Exercise: search 10 crystals of space group R3m for a Young's modulus of 31.17 GPa. The tolerance is 5.00 GPa. We calculate one candidate at a time with PET-OMAD-S in UPET 0.3.1. For each candidate, the mean nearest-neighbour distance is known from earlier work. We list them here.

| candidate | mean nearest-neighbour distance (Å) |
|---|---|
| TiCdAs2 | 2.47 |
| Mg3CdSeS3 | 2.48 |
| MgHgTeSe | 2.68 |
| Ga2In2AsN3 | 2.06 |
| Si7SnC8 | 1.90 |
| Si3Sn2Pb3 | 2.68 |
| Be4CdS5 | 2.12 |
| SnPb4TeSe4 | 3.05 |
| Ga2In3N5 | 2.03 |
| GaInAsN | 2.24 |

We can use a trend found in earlier results for crystals of space group R3m. In these crystals, the Young's modulus is mostly lower where the mean nearest-neighbour distance is larger. That guides our choice.

We start with Ga2In3N5. The calculation gives 164.09 GPa.

This is too high. So we choose a crystal with a larger mean nearest-neighbour distance: Mg3CdSeS3, with 2.48 Å. It gives 42.14 GPa.

That value is too high. A larger mean nearest-neighbour distance should help, so we try MgHgTeSe (2.68 Å). The result is 29.06 GPa.

The tolerance is met. We have found the crystal after three runs.